The biaxial strain in the (0001) plane is varied for MgTi4O8 (R-3m). The aim is a mean nearest-neighbour distance of 2.002 Å, with a tolerance of 0.001 Å. VASP computes each run with r2SCAN. We can run the calculation at -1.6, -0.8, 0, +0.8 and +1.6 %, and at no other setting.

The search begins at −0.8 %. This gives 1.995 Å. The value so far is too low. We know that stretching a crystal usually moves its atoms apart. The next setting is therefore +0.8 %. It gives 2.008 Å. From the last two runs, a straight line gives about +0.06 %. We take 0 %, the nearest setting. It returns 2.002 Å. This matches the target of 2.002 Å within the tolerance. The search ends after three runs.

Below is the complete list of runs, in the order in which they were done.

```
strain (%)  mean nearest-neighbour distance (Å)
−0.8                                      1.995
0.8                                       2.008
0                                         2.002
```